We look for the pressure at which BN (Fmm2) has a density of 2.460 g/cm³. A difference of 0.020 g/cm³ is allowed. The runs use GFN1-xTB in tblite 0.8.0. The choice is limited to 0, 1, 2, 3 and 4 GPa. A run at a setting in between is not possible.

The first setting is 0 GPa. It gives 2.219 g/cm³. So far the result is too low. Because pressure raises the density, the next setting is 1 GPa. It gives 2.364 g/cm³. Fit a straight line to the last two points. It predicts the target at about 1.7 GPa. So we try 2 GPa, which gives 2.451 g/cm³. It is within the tolerance. So three runs were enough to reach the target.